This search goes through 9 crystals that contain silicon looking for an effective electron mass of 0.258 mₑ within 0.020 mₑ. The effective electron mass of each candidate comes from a separate PBEsol calculation in CP2K 2026.2.

For reference, the candidates and their band gaps from earlier calculations are:

```
candidate    structure  band gap (eV)
HfSiGeSn3N8         Pm          1.025
Zn2SiGeAs4         I-4          0.420
Hf2SiGeO8         P2/m          1.677
Zr2SiGeO8         C2/m          1.106
ZrSiGeO6            P2          4.441
Si2PbC3           Imm2          0.593
HfIn2SiO7           Cm          2.651
Si2GeS6           C222          1.158
SnSiO4              Pc          2.723
```

Earlier results for crystals that contain silicon show that those with a larger band gap mostly have a larger effective electron mass. This guides which candidate to try next.

1. First up is ZrSiGeO6. The calculation gives an effective electron mass of 0.798 mₑ.
2. We need to come down, so we try Si2GeS6, whose band gap of 1.158 eV is smaller. The calculation gives 0.386 mₑ.
3. Too high, so we pick a candidate with a smaller band gap. Si2PbC3 has 0.593 eV and gives 0.261 mₑ.

Since the value is within the tolerance, this is the crystal the search was meant to find.